The question addressed here is which of 13 crystals of two elements reaches a longitudinal speed of sound of 3.420 km/s, allowing a deviation of 0.070 km/s. Candidates were calculated singly with PBE+D3(BJ) in VASP. Values of the mean nearest-neighbour distance from earlier calculations are available for all candidates and are shown in the table.

```
candidate    structure  mean nearest-neighbour distance (Å)
LaH2          fluorite                                2.423
Sc2Te3            R-3m                                2.859
TiS2             Fd-3m                                2.410
CdO          rock salt                                2.371
PtSe2        CdI2 type                                2.526
CdSe         NiAs type                                2.844
CdSe         rock salt                                2.830
CdS           wurtzite                                2.537
InP        zinc blende                                2.552
PtAs2             Pa-3                                2.452
CdSe            P3_221                                2.639
BaCl2             Pnma                                3.121
CdS          rock salt                                2.713
```

Earlier results for crystals of two elements show that those with a larger mean nearest-neighbour distance mostly have a lower longitudinal speed of sound. This tendency guides the choice of the next candidate.

For TiS2, the first candidate, the calculated longitudinal speed of sound is 5.487 km/s. The value lies above the target. CdSe (NiAs type), whose mean nearest-neighbour distance is larger at 2.844 Å, is therefore calculated next and gives 3.542 km/s. Linear estimate from the last two results: a mean nearest-neighbour distance of about 2.871 Å. The closest remaining candidate is Sc2Te3, at 2.859 Å. It gives 3.414 km/s. This is the crystal that was looked for, and the search concludes after three runs.